### Searching crystals that contain magnesium for a target band gap

The search covers 13 crystals that contain magnesium. The goal is a band gap of 3.3 eV, within 0.1 eV. Each candidate is calculated in turn with LAK in VASP 6.6.1. The structures were not relaxed with the method used here. They were relaxed with PBEsol first.

The candidates and their known mean atomic mass are as follows:

| candidate | mean atomic mass (u) |
|---|---|
| MgGeO3 (C2/c) | 29 |
| LaMgScO4 (I4mm) | 39 |
| MgZn2Se3 (Imm2) | 65 |
| CaMg4Sc (P-6m2) | 30 |
| MgNb6In (Pm-3) | 87 |
| Mg4Te2SeS (Pmm2) | 58 |
| Mg2Zn3CdO6 (R3) | 38 |
| Mg4GaSb (R-3m) | 48 |
| Mg4Ag3AuSb4 (P-43m) | 92 |
| Mg2ZnCd3O6 (Cm) | 46 |
| Mg4TeSeS2 (Cmmm) | 46 |
| Mg2ZnO3 (I4/mmm) | 27 |
| Mg2Cd (Cmcm) | 54 |

In crystals that contain magnesium, mean atomic mass and band gap mostly move in opposite directions, according to earlier results. So a higher mean atomic mass points to a smaller band gap. This guides the choice.

The first calculation, for Mg4Te2SeS, gives 2.6 eV. Since this falls short of the target, the search moves to a lower mean atomic mass. Mg2ZnCd3O6 has 46 u and gives 1.3 eV. This is a step away from the target, contrary to the rule of thumb. The mean atomic mass of Mg2ZnCd3O6 did not predict it well. The search continues. With the result too low, Mg2ZnO3 is chosen for its lower mean atomic mass of 27 u. It returns 3.4 eV. This is the crystal that was sought. The search ends.